## Selecting from crystals that contain cadmium by effective electron mass

We look among 10 crystals that contain cadmium for one whose effective electron mass equals 0.072 mₑ to within 0.006 mₑ. Each candidate in turn receives a PBEsol calculation in GPAW 26.7.0. The crystal structures used here come from an earlier relaxation with PBE. For each candidate, the minimum direct gap is already known from previous calculations. The table collects these values.

```
candidate    structure  minimum direct gap (eV)
Mg2Cd2Te3Se       Amm2                    1.027
MgGa4CdO8        F-43m                    2.074
MgZn2CdTe4        P3m1                    0.913
Zn3CdTe3S         Pmm2                    0.495
Mg2Cd2TeSe3       Pmm2                    0.887
Sc2CdO4         spinel                    2.651
ZnCdSn2O6           R3                    1.097
MgZn2CdSe4       P-42m                    1.117
Zn2Cd2SeS3          Pm                    0.746
Zn2Cd2TeSe3       Pmm2                    0.307
```

Within crystals that contain cadmium, a crystal with a larger minimum direct gap mostly also has a larger effective electron mass, according to earlier results. The choice of the next candidate rests on this.

A first calculation, for MgZn2CdSe4, returns 0.101 mₑ.

This result is too high, so we turn to a crystal with a smaller minimum direct gap: Mg2Cd2TeSe3, whose minimum direct gap is 0.887 eV. It gives 0.115 mₑ.

Against the rule of thumb, the result for Mg2Cd2TeSe3 moves away from the target. The minimum direct gap is thus only part of the picture, and we go on. We are above the target and move to Zn3CdTe3S, whose minimum direct gap of 0.495 eV is smaller. This gives 0.073 mₑ.

With this crystal the search reaches its goal. It takes three runs in all.